Sought is a crystal among 15 crystals of two elements whose mean nearest-neighbour distance lies within 0.040 Å of 2.196 Å. Calculations use PET-OMat-S in UPET, one candidate after another. Each candidate's mean atomic mass is listed here:

```
candidate     structure  mean atomic mass (u)
YF3           ReO3 type                    36
W3C                Pnma                   141
WMo                Ama2                   140
Al2Co      antifluorite                    38
Hf2Nb3             Fmmm                   127
BeF2             P6_222                    16
MnS2               Pa-3                    40
AlCo               R-3m                    43
InPt          CsCl type                   155
CoSi              P2_13                    44
SrHg          CsCl type                   144
RhGe               Pnma                    88
YMg2           P6_3/mmc                    46
CaAg3        Cu3Au type                    91
Ir7Sb             Fm-3m                   183
```

For crystals of two elements, earlier results suggest that a higher mean atomic mass mostly comes with a larger mean nearest-neighbour distance. The candidates are picked with this in mind.

First comes Ir7Sb. Its mean nearest-neighbour distance is 2.777 Å. Above the target: a lower mean atomic mass is needed, and Hf2Nb3, at 127 u, gives 2.830 Å. With Hf2Nb3, the result moved away from the target, which the rule of thumb did not predict. Mean atomic mass is not everything, and the search continues. To bring the value down, YMg2 is taken next, since its mean atomic mass is lower (46 u). The result is 3.152 Å. The rule of thumb fails for YMg2, whose result moved away from the target. Since mean atomic mass does not settle it alone, the search goes on. Since the value is too high, the search moves to a lower mean atomic mass. The choice is BeF2 (16 u), which gives 1.563 Å. By a linear estimate from the last two results, the target lies at a mean atomic mass near 28 u. Closest among the rest is YF3, at 36 u, which gives 2.187 Å. Since this result meets the target within the tolerance, this crystal is the answer.